I want to find, among 10 crystals with the Heusler structure, one with a Young's modulus of 239.7 GPa, within 7.0 GPa. I compute the candidates one after another with MACE-MPA-0 in MACE. Earlier calculations give the following volume per atom for the candidates.

| candidate | volume per atom (Å³) |
|---|---|
| NbAlMo2 | 16.251 |
| Li2LaIn | 22.162 |
| Al2CoNi | 11.808 |
| TiAl2Ni | 13.770 |
| LiMg2Ga | 18.499 |
| InFeCo2 | 13.365 |
| YZn2Cu | 17.662 |
| MnInNi2 | 14.027 |
| PrMg2Cd | 24.094 |
| Al2NiRu | 12.767 |

Earlier results for crystals with the Heusler structure show that those with a larger volume per atom mostly have a lower Young's modulus. I use this to guide the choice of the next candidate. I begin with NbAlMo2 and obtain a Young's modulus of 50.0 GPa. The value is below the target. I move to Al2NiRu, whose volume per atom is smaller (12.767 Å³), and obtain 235.4 GPa. That matches the target of 239.7 GPa within the tolerance, and I stop after two runs.